Runs with SevenNet-l3i5 in SevenNet 0.13.0 search for the biaxial strain in the (111) plane that brings the volume per atom of GaAl3As4 (P-43m) to 24.23 Å³, within 0.07 Å³. The available settings are 0, +1.5, +3 and +4.5 %, and nothing in between can be run.

Run one: 0 %, giving 23.71 Å³.

Because stretching a crystal usually gives it more volume, a value that is too low calls for a move toward +3 %. There the result is 24.67 Å³.

By a linear estimate, the target lies near +1.6 %. The next run uses the nearest setting, +1.5 %, and returns 24.19 Å³.

Close enough to 24.23 Å³. The search stops after three runs.